For AlIn4P5 (R3m), the strain along [0001] under uniaxial stress is sought at which the density equals 4.35 g/cm³ within a tolerance of 0.01 g/cm³. The calculations are done with PBEsol in VASP. Calculations can be carried out only at the following settings: -2, -1, 0, +1 and +2 %.

The first run, at +2 %, gives 4.32 g/cm³. It is known that stretching a crystal usually lowers its density. As the value so far is too low, the next setting lies on the side this indicates, and the run at 0 % gives 4.37 g/cm³.

The straight line through the two most recent results meets the target at roughly +0.8 %. At +1 %, the nearest setting available, the result is 4.35 g/cm³. This result is acceptable within the tolerance, which ends the search.